Matching a target maximum zone-centre phonon frequency without LO shift within crystals of two elements

This search covers 10 crystals of two elements. It looks for a maximum zone-centre phonon frequency without LO shift of 70.9 cm⁻¹, within 10.0 cm⁻¹. Each run is a MACE-MPA-0 calculation in MACE for a single candidate. The mean nearest-neighbour distance of each candidate is known from earlier calculations. The values are listed below.

```
candidate   structure  mean nearest-neighbour distance (Å)
Co5Re3           Pmm2                                 2.51
Al3Cu4         I4/mmm                                 2.55
TaP         NiAs type                                 2.51
AgH          wurtzite                                 1.95
NaPb3      Cu3Au type                                 3.48
SmGd        NiAs type                                 3.58
PtRu2            Immm                                 2.68
Al5Ni            Amm2                                 2.64
HfP          P6_3/mmc                                 2.59
NbO             Pm-3m                                 2.12
```

The choice of candidates relies on earlier results for crystals of two elements. There, the maximum zone-centre phonon frequency without LO shift mostly falls as the mean nearest-neighbour distance rises. Those with a larger mean nearest-neighbour distance mostly have a lower maximum zone-centre phonon frequency without LO shift.

The first candidate is PtRu2. Its maximum zone-centre phonon frequency without LO shift comes out as 177.7 cm⁻¹.

Since the value is too high, NaPb3 follows. Its mean nearest-neighbour distance of 3.48 Å is larger. The calculation gives 133.2 cm⁻¹.

Too high. The next pick is SmGd, whose mean nearest-neighbour distance is larger, at 3.58 Å. It gives 76.0 cm⁻¹.

The tolerance is met. This crystal is the result of the search.